Using optB88-vdW in SIESTA 5.4.2, I searched for the pressure at which Ti2NbMoO8 (C2/m) has a mean nearest-neighbour distance of 1.9716 Å, within 0.0020 Å. The available runs are at 0, 2, 4 and 8 GPa, and computing at any other setting was not possible.

At 0 GPa, the first calculation comes out at 1.9893 Å.

Here the physics helps: pressure usually brings the atoms closer together. With the current value too high, the search moves to 2 GPa, giving 1.9823 Å.

Drawing a straight line through the last two points puts the target near 5.1 GPa. At 4 GPa, the closest setting available, the result is 1.9758 Å.

Continuing in the same direction to 8 GPa gives 1.9638 Å.

The search ends without a match. Results for 4 GPa and 8 GPa bracket 1.9716 Å, yet both miss the tolerance. Of the two, 4 GPa is closer (1.9758 Å). A linear estimate puts the target at about 5.4 GPa.